Calculations with r2SCAN, carried out in Quantum ESPRESSO 7.5, are used to find the pressure at which KLiNb2O6 (R32) has a band gap of 2.589 eV, to within 0.010 eV. The geometries on which these values rest were obtained by relaxation with PBEsol. At settings other than 0, 4, 8 and 16 GPa, no runs could be done.

A first run is made at 0 GPa. It gives 2.376 eV. The value from the first run is too low, and that run used the extreme setting. Accordingly, the search continues on the one remaining side with 8 GPa, which gives 2.514 eV. A linear estimate from the last two results places the target near 12.3 GPa. The run is made at 16 GPa, the closest available setting, and yields 2.591 eV. At 16 GPa the value is 2.591 eV, which satisfies the target. In all, three runs were required.

For reference, the complete sequence of runs is given below.

```
pressure (GPa)  band gap (eV)
0                       2.376
8                       2.514
16                      2.591
```